The question is which of 13 crystals that contain manganese has a maximum atomic spin moment of 4.607 μB, within 0.100 μB. We calculate the maximum atomic spin moment with PBE in CP2K 2026.2, one candidate at a time.

Earlier calculations give us the density of states near the Fermi level for each candidate. They are collected here:

| candidate | structure | DOS within 0.2 eV of the Fermi level (states/eV per atom) |
|---|---|---|
| MnFe5Ge2Sn2 | Cm | 0.62 |
| Mn3ZnTe4 | P-3m1 | 0.56 |
| MnGaNiPt | F-43m | 0.63 |
| Mn2NiAuAs2 | R3m | 0.22 |
| HfMnW | Imma | 0.62 |
| Mn2TeS | R-3m | 0.53 |
| NbVMn | Imma | 0.86 |
| Mn2TeS | R3m | 0.29 |
| Mn2Co3 | Immm | 1.40 |
| MnCoGe | P6_3/mmc | 0.71 |
| KMnP | P4/nmm | 0.71 |
| Mn4CoNi5 | P4/mmm | 0.82 |
| KMn2As2 | I4/mmm | 0.66 |

We can lean on what is known for crystals that contain manganese. There, those with a higher density of states near the Fermi level have mostly shown a smaller maximum atomic spin moment, and this guides the choice. The first candidate is HfMnW, which gives 1.376 μB. We're under the target, so the next candidate should have a lower density of states near the Fermi level. Mn2NiAuAs2 has 0.22 states/eV per atom, and it comes out at 4.618 μB. This result falls within the tolerance, which makes this crystal the one being looked for.